### Adjusting the biaxial strain in the (001) plane to set the density of In2Fe2SeC (P4mm)

We sought the biaxial strain in the (001) plane at which In2Fe2SeC (P4mm) had a density of 7.023 g/cm³, within 0.010 g/cm³, and answered the question with PBEsol in VASP. Only the settings -1.6, -0.8, 0, +0.8 and +1.6 % were open to calculation.

The first run, at 0 %, gave 6.910 g/cm³. The value obtained so far was too low. Since stretching a crystal usually lowers its density, the next run used -0.8 %, which gave 6.963 g/cm³. A straight line through the two most recent runs met the target at roughly -1.71 %. Since -1.6 % was the nearest available setting, it was taken next. It gave 7.019 g/cm³. It fell within the tolerance, so the search stopped at this point.